The question is which of 16 crystals that contain aluminium has a minimum direct gap of 3.23 eV, to within 0.10 eV. Candidates are calculated one after the other with LDA in PySCF. The crystal structures were relaxed beforehand with r2SCAN. The candidates and their known mean atomic masses are listed below.

```
candidate          mean atomic mass (u)
ZnAlNO (Pmc2_1)                    30.6
Al2AgAuO4 (P-6m2)                  52.9
AlCuS2 (P6_3/mmc)                  38.7
AlSb (wurtzite)                    74.4
AlP (zinc blende)                  29.0
AlGaTlP3 (P3m1)                    65.7
AlInAs2 (R3m)                      72.9
Al3SbAs2 (I-4m2)                   58.8
Al2InSbP2 (Cm)                     58.7
AlGaBP3 (P3m1)                     33.4
InAlSb2 (R3m)                      96.3
Al5As3P2 (I-4m2)                   42.2
Al3InSb4 (I-42m)                   85.4
AlN (wurtzite)                     20.5
Al3InP4 (I-42m)                    40.0
Al3As2P (I-4m2)                    43.6
```

Earlier work on crystals that contain aluminium links the mean atomic mass to the minimum direct gap inversely. Where the mean atomic mass is higher, the minimum direct gap mostly falls. This guides the selection. ZnAlNO is calculated first. The result is 2.43 eV. Since the result is too low, a candidate with a lower mean atomic mass is chosen. AlN has a mean atomic mass of 20.5 u and gives 4.37 eV. A linear estimate from the last two results places the target near a mean atomic mass of 26.4 u. The closest remaining candidate is AlP, at 29.0 u. Its result is 3.18 eV. This is the crystal that was looked for. No further candidate needs to be examined.